Among 13 crystals that contain manganese, one is sought whose Young's modulus equals 135.53 GPa to within 4.00 GPa. Calculations with SevenNet-l3i5 in SevenNet 0.13.0 are made for a single candidate at a time. Earlier calculations give the following values of mean nearest-neighbour distance for the candidates.

<table>
<tr><th>candidate</th><th>structure</th><th>mean nearest-neighbour distance (Å)</th></tr>
<tr><td>MnCrS2</td><td>P4/mmm</td><td>2.524</td></tr>
<tr><td>MnGa2O4</td><td>spinel</td><td>2.038</td></tr>
<tr><td>MnSbO3</td><td>P6_3/mmc</td><td>2.055</td></tr>
<tr><td>MnFe2Co5Pd4</td><td>Pmm2</td><td>2.520</td></tr>
<tr><td>Mn8Ru4Si3Ge</td><td>P-43m</td><td>2.507</td></tr>
<tr><td>MnAlNi</td><td>P6_3/mmc</td><td>2.420</td></tr>
<tr><td>Na4MnTe2Cl2</td><td>I4/mmm</td><td>2.766</td></tr>
<tr><td>MnCoB2</td><td>P2_1/m</td><td>1.957</td></tr>
<tr><td>MnAlFe2</td><td>Heusler</td><td>2.460</td></tr>
<tr><td>ZrTiMn2O6</td><td>R3</td><td>2.011</td></tr>
<tr><td>Mn3GaCo3Sn</td><td>P4mm</td><td>2.439</td></tr>
<tr><td>MnS</td><td>rock salt</td><td>2.560</td></tr>
<tr><td>Mn2Ni9Pt</td><td>Cmmm</td><td>2.484</td></tr>
</table>

Previous results show a tendency, within crystals that contain manganese, for a larger mean nearest-neighbour distance to go with a lower Young's modulus. This informs the order in which candidates are examined.

Starting with MnSbO3 gives a Young's modulus of 116.78 GPa.

With the value below the target, a candidate with a smaller mean nearest-neighbour distance is needed, and MnCoB2 (1.957 Å) gives 287.85 GPa.

Linear estimate from the last two results: mean nearest-neighbour distance about 2.044 Å. Closest remaining candidate: MnGa2O4, at 2.038 Å. Result: 136.63 GPa.

This is the crystal that was sought, and the search ends here.